Searching among crystals of space group P3m1 for a target minimum direct gap

Out of 10 crystals of space group P3m1, we wanted the one whose minimum direct gap is 0.672 eV, give or take 0.060 eV. Each candidate was calculated in turn with LDA, using SIESTA 5.4.2. We already have the formation energy of each candidate from previous calculations. They are:

```
candidate   formation energy (eV/atom)
MgZnPI                           -0.51
MgCd2S3                          -0.97
MgHg2S3                          -0.70
GaInAsP                          -0.26
Sc2AlInN4                        -1.60
MgZn2S3                          -1.04
Mg3TeSeS                         -1.17
MgZn2CdSe4                       -0.71
Mo4TeSe5S2                       -0.73
NaLi5Sb2                         -0.63
```

Earlier results for crystals of space group P3m1 show that those with a higher formation energy mostly have a smaller minimum direct gap. That gives a sensible way to choose which candidate to try.

I started with MgZn2CdSe4, which gives 1.064 eV. This is more than the target, which points toward a higher formation energy. MgZnPI, with -0.51 eV/atom, gives 0.908 eV. The value is too high. Going to a higher formation energy leads to GaInAsP at -0.26 eV/atom, which gives 0.242 eV. So the search ends here with no hit. It is worth seeing how that conclusion is reached. The results and the guiding rule together say the wanted crystal should have a formation energy between -0.51 eV/atom and -0.26 eV/atom, and when I checked the candidates we had not run yet, none of them fell between those values. The closest result was MgZnPI's, at 0.908 eV.